### Finding the strain along [001] under uniaxial stress at which ZrTi2TaVN5 (Imm2) reaches a target mean nearest-neighbour distance

The question is at which strain along [001] under uniaxial stress the mean nearest-neighbour distance of ZrTi2TaVN5 (Imm2) reaches 2.1444 Å, within 0.0004 Å. We answer it with SevenNet-0 calculations in SevenNet. The available runs are at -4.5, -3, -1.5 and 0 % only.

The first calculation is at 0 %, and it gives 2.1470 Å.

The current value is too high, and stretching a crystal usually moves its atoms apart. So the next run uses -1.5 %. The result is 2.1446 Å. This is close enough to 2.1444 Å, within the tolerance. The search ends after two runs.